## Searching crystals of space group P6/mmm for a wanted density

The task is to find, among 12 crystals of space group P6/mmm, a crystal whose density is 2.3 g/cm³ to within 0.4 g/cm³. The density is computed with PBE in VASP, one crystal after another. For each candidate we already have the mean atomic mass, which is shown here.

```
candidate  mean atomic mass (u)
ScF6                       22.7
ZrPdSe4                    85.6
NaSr2                      66.1
Ga3H5                      26.8
TiAl2C2                    25.2
Cd3TeSe2                  103.8
Pb4As                     180.7
NbPdSe4                    85.9
SnBiO2                     89.9
Cd2Ir                     139.0
PbI3                      147.0
Ir4Mo                     173.0
```

Earlier results for crystals of space group P6/mmm show that those with a higher mean atomic mass mostly have a higher density. We use this to decide which candidate to try next.

The first candidate is Cd3TeSe2, and its density comes out as 6.1 g/cm³. That is too high, so the next candidate has a lower mean atomic mass: NaSr2, with 66.1 u. It gives 2.1 g/cm³. So this is the crystal we were looking for.